**Search over strain along [001] under uniaxial stress for a chosen density of Ba2NbFeO6 (P4/mmm)**

This search sought the strain along [001] under uniaxial stress giving Ba2NbFeO6 (P4/mmm) a density of 6.17 g/cm³, within 0.01 g/cm³. All runs used PET-OMat-S with UPET. Runs were possible only at 0, +1.2, +2.4 and +3.6 %.

Run 1 was made at +2.4 % and gave 6.09 g/cm³.

The value so far was too low. Since stretching a crystal usually lowers its density, the next run used 0 %, which gave 6.17 g/cm³. That met the target of 6.17 g/cm³ within the tolerance, which closed the search.